### On the pressure required for a given lattice parameter c of Zr4AlN3 (P6_3/mmc)

At what pressure does the lattice parameter c of Zr4AlN3 (P6_3/mmc) reach 24.6252 Å, to within 0.0200 Å? This question is addressed here by calculations with LDA in SIESTA. The set of settings at which calculations were possible is limited to 0, 2.5, 5, 7.5 and 10 GPa.

At 0 GPa, the initial run yields 24.7298 Å.

At this stage the result is too high. It is known that pressure usually shortens the lattice parameters, and the search therefore moves to 2.5 GPa. This setting gives 24.6132 Å.

Since this agrees with the target of 24.6252 Å to within the tolerance, the search concludes after two runs.